## Selection of a crystal by effective electron mass from crystals that contain iron

Among 13 crystals that contain iron, we search for one with an effective electron mass of 2.037 mₑ, within 0.090 mₑ. Candidates are calculated one at a time with PBE in VASP 6.6.1. Each candidate's minimum direct gap, as obtained in earlier calculations, is given in the table.

| candidate | structure | minimum direct gap (eV) |
|---|---|---|
| Fe2SnPbO6 | R3 | 0.5 |
| TiFe2O5 | Cmcm | 0.7 |
| FePb2H6 | Fm-3m | 0.8 |
| CrFeO3 | R3c | 0.6 |
| CrFeO3 | R32 | 0.4 |
| TiFeTe | half-Heusler | 1.4 |
| Cs2CdFeGe6N6 | Fm-3m | 1.6 |
| FeHO2 | Pnma | 0.4 |
| InFeO3 | R32 | 1.0 |
| Cs2CdFeSi6N6 | Fm-3m | 1.9 |
| FeTeS | Pmn2_1 | 0.5 |
| TaFeSb | half-Heusler | 1.5 |
| Fe2SbAsS2 | Pc | 0.7 |

Among crystals that contain iron, a larger minimum direct gap has mostly gone with a smaller effective electron mass in earlier results. The search uses this as a guide.

1. The effective electron mass of CrFeO3 (R3c), the first candidate, comes out as 5.744 mₑ.
2. Since the value exceeds the target, Cs2CdFeSi6N6 follows, with a larger minimum direct gap (1.9 eV) and a result of 0.824 mₑ.
3. A straight line through the last two points meets the target at a minimum direct gap of about 1.6 eV, so Cs2CdFeGe6N6 (1.6 eV) is next. It gives 0.606 mₑ.
4. The result for Cs2CdFeGe6N6 runs against the rule of thumb and away from the target, showing that more than the minimum direct gap counts. The search goes on. To raise the result, FePb2H6 is chosen for its smaller minimum direct gap of 0.8 eV. It gives 0.678 mₑ.
5. Too low, so we move to a smaller minimum direct gap: TiFe2O5, with 0.7 eV, gives 2.075 mₑ.

This lies within tolerance, so this crystal is the one sought.